**The mean nearest-neighbour distance of crystals of space group R-3m and the search for a target value**

The aim is to find which of 10 crystals of space group R-3m has a mean nearest-neighbour distance of 2.3012 Å, within 0.0200 Å. The mean nearest-neighbour distance is calculated for one candidate at a time, with r2SCAN+D3(BJ) in VASP. The mean atomic mass of each candidate is already known and listed below.

\begin{tabular}{lr}
\hline
candidate & mean atomic mass (u) \\
\hline
LiAgCl2 & 46 \\
ZrTe2 & 115 \\
Rb2SeBr3Cl3 & 66 \\
Bi2Te2S & 141 \\
AsP3 & 42 \\
Sb2Se3 & 96 \\
CsNaF2 & 48 \\
Bi3Se4 & 135 \\
InS & 73 \\
KBiO2 & 70 \\
\hline
\end{tabular}

Among crystals of space group R-3m, a higher mean atomic mass mostly goes with a larger mean nearest-neighbour distance, as earlier results show. The search uses this to choose the next candidate. The search starts with InS, which gives 2.5221 Å. Since the result is too high, AsP3 is chosen next for its lower mean atomic mass of 42 u. It yields 2.3023 Å. With this result, the target of 2.3012 Å is met within the tolerance. The crystal sought has thus been found.